Among 13 crystals of space group Pm, we searched for one with a mean nearest-neighbour distance of 1.593 Å to within 0.020 Å. Each candidate was calculated in turn with PET-OMat-S as implemented in UPET 0.3.1. The table below gives the known mean atomic mass for each candidate.

| candidate | mean atomic mass (u) |
|---|---|
| Ni2PdSi4Ge | 51.10 |
| Si5Ge4Sn3C4 | 52.19 |
| MnCoTe2S2 | 72.20 |
| Si4Ge3Sn | 56.12 |
| AlNi2Cu3 | 55.83 |
| ScAlB2N4 | 18.70 |
| Si3Ge2C | 40.25 |
| ZrV2IrSi4 | 62.21 |
| V2Co3PtSi2 | 66.24 |
| In2Hg3Pt3 | 177.08 |
| MnFe3B4 | 33.21 |
| TiPdPt2Si4 | 82.10 |
| Hf2SiSnO8 | 52.65 |

In earlier results for crystals of space group Pm, crystals whose mean atomic mass is higher mostly have a larger mean nearest-neighbour distance. We rely on this trend when selecting candidates.

In2Hg3Pt3 was calculated first and gave a mean nearest-neighbour distance of 2.779 Å. The last result exceeded the target. We therefore moved to a lower mean atomic mass and calculated MnFe3B4 (33.21 u), obtaining 1.970 Å. The value was too high. The next candidate, ScAlB2N4, has a lower mean atomic mass of 18.70 u, and it gave 1.605 Å. It is therefore the crystal that was looked for. The search required three runs.